We look for a crystal with a volume per atom of 29.534 Å³ within 0.700 Å³ among 11 crystals of space group P1. Each candidate gets its own PBEsol calculation in VASP 6.6.1. The table below lists the known mean atomic mass of each candidate.

```
candidate	mean atomic mass (u)
Mg4SiGe2SnN8	31.3
MgAg2SiS4	49.5
Ga2CdSe4	81.1
MgZnCd2TeSe3	84.9
Y2Sc6AlGaN10	34.2
Al3GaB2N6	21.4
In10SbAs6P3	90.6
AlGa7C2O8	37.1
ZnHg5Te6	152.8
Li2SnS2O	35.5
Mg3ZnCd2Se6	69.7
```

For crystals of space group P1, earlier results link a higher mean atomic mass mostly to a larger volume per atom. We pick candidates with this in mind.

First we compute Al3GaB2N6 and find a volume per atom of 8.856 Å³. That is too low, so we take a crystal with a higher mean atomic mass: ZnHg5Te6, with 152.8 u. It gives 29.239 Å³. With this the target 29.534 Å³ is reached, and this crystal is our answer. The search uses two runs.